Problem: from 8 crystals of space group R-3m, find a crystal with a maximum atomic spin moment of 1.73 μB (tolerance 0.04 μB). The maximum atomic spin moment is computed with optB88-vdW in SIESTA for one candidate at a time. The structures were not relaxed with the method used here but were obtained earlier with PBE.

The table below gives the density of states near the Fermi level of every candidate, taken from earlier calculations.

| candidate | DOS within 0.2 eV of the Fermi level (states/eV per atom) |
|---|---|
| Y2Al3Fe | 0.86 |
| CoAg | 1.12 |
| FeAu4 | 0.60 |
| Co2Cu3 | 0.91 |
| Sc2Al3Fe | 0.91 |
| Y4MgScFe2 | 1.64 |
| La2Al3Fe | 0.87 |
| NiAu | 1.25 |

For crystals of space group R-3m, earlier results suggest that a higher density of states near the Fermi level usually comes with a smaller maximum atomic spin moment, so the choice follows that trend. The calculation for NiAu, the first candidate, gives a maximum atomic spin moment of 0.41 μB. Since the value falls short of the target, we turn to a crystal with a lower density of states near the Fermi level, FeAu4 (0.60 states/eV per atom). Its result is 2.94 μB. The result is above the target. The next candidate should have a higher density of states near the Fermi level, and CoAg (density of states near the Fermi level 1.12 states/eV per atom) gives 1.73 μB. With a result this close to 1.73 μB, this crystal is the one looked for, and the search is complete.